## Mean nearest-neighbour distance of Ta2WB6 (R-3m) as a function of strain along [11-20] under uniaxial stress

Ta2WB6 (R-3m): the strain along [11-20] under uniaxial stress that gives a mean nearest-neighbour distance of 1.948 Å within 0.001 Å is sought. Each run uses MS-PBEl in VASP. We can compute at -2, -1, 0, +1 and +2 %, and at no setting in between.

First run at 0 % gives 1.956 Å. As stretching a crystal usually moves its atoms apart, a value that is too high calls for a step toward -2 %. That run gives 1.939 Å. Straight-line estimate: -0.9 %. Next run at -1 %, the nearest available, returns 1.947 Å. That meets the target of 1.948 Å within tolerance. Search closed after three runs.